Setting the density of ZrTi2Pb3O9 (Cm) by biaxial strain in the (001) plane

Which biaxial strain in the (001) plane gives ZrTi2Pb3O9 (Cm) a density of 7.927 g/cm³? A deviation of up to 0.009 g/cm³ is accepted. The density is calculated with PBEsol in VASP. The available settings are -0.5, 0, +0.5 and +1 %. No others can be computed.

We start at 0 % and get 8.038 g/cm³.

So far the result is too high. We know that stretching a crystal usually lowers its density. That points to +1 %, which gives 7.923 g/cm³.

Close enough to the target of 7.927 g/cm³. The search ends after two runs.

The exact value 7.927 g/cm³ would fall at roughly +0.965 %, by interpolation between runs.